Matching a wanted elastic constant C33 within a set of crystals that contain vanadium

In this section, 11 crystals that contain vanadium were searched for one with an elastic constant C33 of 185.2 GPa to within 20.0 GPa. The runs were made one after another with PET-MAD-S 1.6 in UPET 0.3.1.

Previous calculations supplied the formation energy of all candidates, which are set out in the following table.

| candidate | structure | formation energy (eV/atom) |
|---|---|---|
| Hf2NbVN4 | P-6m2 | -1.5749 |
| Hf2Nb2VC5 | R3m | -0.8276 |
| ScV2N2Cl | P-6m2 | -1.2841 |
| Zr2VCN2 | P3m1 | -1.4458 |
| Nb2V3C5 | I4/mmm | -0.5739 |
| V3InCu3Pd | P4mm | 0.0157 |
| Ti2Ta3V2C7 | R-3m | -0.7921 |
| Ta4V3C7 | R-3m | -0.6586 |
| VWC | I-4m2 | -0.2441 |
| TaV6 | I4/mmm | 0.0053 |
| HfNb2VN4 | P-6m2 | -1.4180 |

Previous results had indicated that, among crystals that contain vanadium, a higher formation energy usually meant a lower elastic constant C33, and candidates were chosen with this in view.

The first crystal calculated was TaV6. Its elastic constant C33 came out at 206.2 GPa. As the value was above the target, V3InCu3Pd was calculated next, having a higher formation energy, 0.0157 eV/atom. It gave 180.4 GPa. It was thus the crystal that had been looked for, with a result matching the target of 185.2 GPa.